### Setting the minimum direct gap of BaTe (rock salt) through the pressure

Search over pressure for BaTe (rock salt), target minimum direct gap 1.719 eV within 0.007 eV, using PBEsol in GPAW 26.7.0. The settings are limited to 0, 0.5, 1 and 2 GPa.

Beginning at 0.5 GPa: 1.753 eV.

Above target, direction unknown. Second run at 1 GPa: 1.717 eV.

The target of 1.719 eV is met within tolerance, so the search stops here.

By interpolation between runs, 1.719 eV itself lies at about 0.972 GPa.